This section identifies which of 12 crystals that contain gallium reaches a heat capacity at 300 K of 21.0 J/(K·mol of atoms) to within 0.2 J/(K·mol of atoms). Each candidate is calculated in turn with PBEsol in VASP 6.6.1. Values of mean nearest-neighbour distance for all candidates, known from earlier calculations, are collected in the table below.

| candidate | structure | mean nearest-neighbour distance (Å) |
|---|---|---|
| GaCuO2 | R-3m | 1.88 |
| SrGa4 | Fmmm | 2.71 |
| AlGaIn2Sb4 | P-42m | 2.71 |
| GaIn2AsP2 | I-4m2 | 2.48 |
| Ga3SbP2 | P3m1 | 2.40 |
| GaInO3 | P6_3/mmc | 1.99 |
| ScGaIn2N4 | R-3m | 2.23 |
| Ga3Pt2 | P-3m1 | 2.52 |
| Ga2InP3 | P3m1 | 2.38 |
| GaIn2SbAs2 | I-4m2 | 2.60 |
| GaCo | CsCl type | 2.46 |
| Ga2HgS4 | I-4 | 2.32 |

Earlier results for crystals that contain gallium link a larger mean nearest-neighbour distance to a higher heat capacity at 300 K in most cases, and the candidates are chosen accordingly.

For Ga2InP3, the first candidate, the heat capacity at 300 K comes out as 22.2 J/(K·mol of atoms).

The value is too high. We therefore turn to ScGaIn2N4, whose mean nearest-neighbour distance is smaller at 2.23 Å, and obtain 21.0 J/(K·mol of atoms).

After two runs, the target is met by ScGaIn2N4, with 21.0 J/(K·mol of atoms).